# Minimum direct gap of Y4Ti3SnO14 (R-3m) versus shear strain between [1-100] and [11-20]: search for a target value

Target: a minimum direct gap of 3.022 eV for Y4Ti3SnO14 (R-3m), within 0.008 eV. The shear strain between [1-100] and [11-20] is varied, and each run is calculated with rev-vdW-DF2 in CP2K 2026.2. The calculations use structures relaxed with r2SCAN. The available settings are limited to 0, +1.5, +3 and +4.5 %.

The first run, at 0 %, gives 3.063 eV. With the value of the first run too high at the extreme setting, the search can proceed in one direction only. It continues with +3 %, giving 2.972 eV. By linear estimate from the last two runs, the target lies at about +1.4 %. The run at +1.5 %, the nearest setting available, gives 3.026 eV. At +1.5 %, with 3.026 eV, the target is met. In total, three runs were needed.